Which of 12 crystals of 5 elements has a density of 2.50 g/cm³, within 0.09 g/cm³? The density is calculated for one candidate at a time with CHGNet 0.3.0 in the chgnet package. Below, the candidates are listed together with their mean atomic mass, which is known beforehand.

```
candidate      structure  mean atomic mass (u)
CuAgHgGeSe4         Ama2                    95
NaTiAgWO6             R3                    46
ZrTiCoNiO6            R3                    35
Ba2Ti2Co2As4O     I4/mmm                    73
Cs2CdSeSO6           R3m                    53
Cu3WPb3Sb2O14       P321                    64
SrZrHfSnO6           R3m                    57
BaSrHfTiO6        P4/nmm                    55
KCaCO3F            P-6m2                    23
BaSrZrTiO6         F-43m                    46
BaSrFeBiO6         F-43m                    59
ZrHfNbMoO8            P2                    49
```

Among crystals of 5 elements, a higher mean atomic mass mostly goes with a higher density, as earlier results show. We use this to choose among the candidates.

We start with BaSrFeBiO6, which gives 6.79 g/cm³.

Too high. Following the rule of thumb, we pick KCaCO3F, with a lower mean atomic mass of 23 u. The result is 2.54 g/cm³.

This matches the target of 2.50 g/cm³ within the tolerance, so this crystal is the one we are looking for.